# Adjusting biaxial strain in the (11-20) plane to reach a target volume per atom in Sc2TaNbN4 (P3m1)

The question is: what biaxial strain in the (11-20) plane brings the volume per atom of Sc2TaNbN4 (P3m1) to 11.34 Å³, to within 0.03 Å³? The calculations use PBE in VASP. Runs can be done at -1.2, 0, +1.2 and +2.4 %, and at no other setting.

Run 1 is at 0 % and gives 10.96 Å³. At this point the result is too low. It is known that stretching a crystal usually gives it more volume. Applying this, the next setting is +2.4 %, and the run gives 11.35 Å³. This result is within the tolerance, and the search ends after two runs. Interpolated between the runs, the setting that gives exactly 11.34 Å³ is about +2.34 %.